I looked for a crystal among 9 crystals with the Heusler structure whose elastic constant C11 is 37.86 GPa, allowing 7.00 GPa either way, using SevenNet-l3i5 in SevenNet 0.13.0 on one candidate at a time. Earlier calculations give the following mean nearest-neighbour distance for the candidates:

| candidate | mean nearest-neighbour distance (Å) |
|---|---|
| TiAlRu2 | 2.640 |
| CrAlFe2 | 2.455 |
| Ni2AgSn | 2.684 |
| TiAgRu2 | 2.714 |
| Cu2AuSn | 2.760 |
| Ru2SiAs | 2.598 |
| TaAgRu2 | 2.747 |
| FeRu2Sn | 2.676 |
| NaLi2Sb | 2.963 |

The choice is guided by earlier results for crystals with the Heusler structure, where a larger mean nearest-neighbour distance has mostly come with a lower elastic constant C11. The first candidate is Ru2SiAs, and its elastic constant C11 comes out as 258.73 GPa. The result is too high. Next is NaLi2Sb, whose mean nearest-neighbour distance is larger at 2.963 Å, and it gives 41.21 GPa. That matches the target of 37.86 GPa, so the search ends here after two runs.